This record asks which of 14 crystals of three elements has a bulk modulus of 39.4 GPa, to within 7.0 GPa. The bulk modulus is calculated for one candidate at a time with PBE in the unnamed plane-wave code.

Earlier calculations give the following values of mean nearest-neighbour distance for the candidates:

| candidate | structure | mean nearest-neighbour distance (Å) |
|---|---|---|
| InTlP2 | R3m | 2.5980 |
| ZrSi3O8 | P2/m | 1.8351 |
| Mn2ZnPd | P4/mmm | 2.6639 |
| LiAgO | I4/mmm | 1.9992 |
| Hg3TeS2 | I-4m2 | 2.6582 |
| Si4Ge5Pb | I-4m2 | 2.4693 |
| Al5GaAs6 | P31m | 2.4780 |
| ScIn5N6 | Pmm2 | 2.1580 |
| Sc3Ga2N5 | C2/m | 2.1322 |
| Ga3AlN4 | C2/m | 2.0890 |
| Y3GaN4 | P-43m | 2.1394 |
| Si3Sn2Pb3 | P3m1 | 2.6876 |
| AlNi2O4 | spinel | 1.8731 |
| HfSiC2 | P6_3mc | 1.9586 |

Earlier work on crystals of three elements suggests that their mean nearest-neighbour distances and bulk moduli mostly move in opposite directions, a larger mean nearest-neighbour distance going with a lower bulk modulus. That guided the selection here.

Starting with InTlP2, the calculated bulk modulus is 52.5 GPa. With the result too high, the next choice is Hg3TeS2, which has a larger mean nearest-neighbour distance (2.6582 Å). The calculation gives 43.6 GPa. The search ends with this crystal, whose result is within the tolerance.